Candidates from crystals of space group P-6m2 for a required elastic constant C12

The task is to pick out, from 14 crystals of space group P-6m2, a crystal whose elastic constant C12 is 118 GPa within 7 GPa. Candidates are run one after another with PET-OMat-S in UPET.

Table of volumes per atom for the candidates, taken from earlier calculations:

```
candidate	volume per atom (Å³)
Zr3Hf2Ga	22.06
ZrHfAl3C4	11.98
W3Mo2N5	10.30
Hf6AlSiC4	15.03
CoRu2Mo	13.60
Si3GePb2	27.79
MgHfHg6	22.20
Al5Co3Rh2	14.07
In3Ni6CuAg2	16.22
Ti6GaPb	17.59
GaAg6Sn	18.53
BaLa3P3S	33.51
Rb3BrCl2	39.43
VCo2Pd2Ge	13.58
```

Past results for crystals of space group P-6m2: where the volume per atom is larger, the elastic constant C12 is mostly lower. Choosing candidates on that basis.

1. Began with W3Mo2N5 and got 210 GPa.
2. Result above target. Next candidate MgHfHg6, whose volume per atom of 22.20 Å³ is larger. It gives 61 GPa.
3. A straight line through the last two results puts the target at a volume per atom of about 17.65 Å³. Nearest of those left is Ti6GaPb, at 17.59 Å³, and it gives 109 GPa.
4. The last two results, joined by a straight line, meet the target at a volume per atom of about 16.73 Å³. Of the remaining crystals, In3Ni6CuAg2 (16.22 Å³) is closest. It gives 82 GPa.
5. In3Ni6CuAg2 breaks the rule of thumb, moving away from the target. So the volume per atom does not settle the matter by itself. Carrying on. Going to a smaller volume per atom because the value is too low: ZrHfAl3C4, volume per atom 11.98 Å³, result 116 GPa.

This crystal meets the target of 118 GPa. Search ended after five runs.